Target: a density of 13.7 g/cm³ within 0.3 g/cm³, among 12 crystals of space group P6/mmm. Each candidate was calculated individually with r2SCAN using the unnamed code. The following table lists the known mean atomic mass of each candidate.

```
candidate  mean atomic mass (u)
Ni3Sn2Sb                   89.2
ScNbB4                     30.2
Zn2Bi                     113.2
Cu3W4                     132.3
GdCu5                      79.2
YGa2                       76.1
PtSn                      156.9
TiGa2                      62.4
BaGa2                      92.3
LaZn5                      77.6
ZrTi3B8                    26.8
LiCu2                      44.7
```

Among crystals of space group P6/mmm, a higher mean atomic mass has mostly gone with a higher density in earlier results, and the selection was made accordingly. Starting with ScNbB4, the density comes out as 5.3 g/cm³. Too low. Moving to a higher mean atomic mass, the next candidate is Cu3W4 (132.3 u), which yields 15.8 g/cm³. A straight line through the last two points reaches the target at a mean atomic mass of about 111.9 u. Among the candidates not yet calculated, Zn2Bi (113.2 u) is closest and yields 8.8 g/cm³. The search was stopped after three runs. According to the results so far and the rule used to select candidates, the sought crystal should have a mean atomic mass in the range 113.2 u to 132.3 u. No untried candidate lies in this range, and the closest value obtained was 15.8 g/cm³, for Cu3W4.